Tuning the mean nearest-neighbour distance of MoN (NiAs type) by varying the strain along [1-100] under uniaxial stress

This search looked for the strain along [1-100] under uniaxial stress that gave MoN (NiAs type) a mean nearest-neighbour distance of 2.143 Å, within 0.001 Å. The mean nearest-neighbour distance was calculated with PET-OMAD-S, using UPET 0.3.1. Calculations could be done only for the settings -4.5, -3, -1.5 and 0 %, and no values between or beyond these were available.

The first setting tried was 0 %, and the result was 2.159 Å.

At this point the value was too high. From physics, stretching a crystal usually moves its atoms apart. Following this, -3 % was run next and gave 2.143 Å.

Since this lay within the tolerance, no further runs were needed, and two runs had been made in total.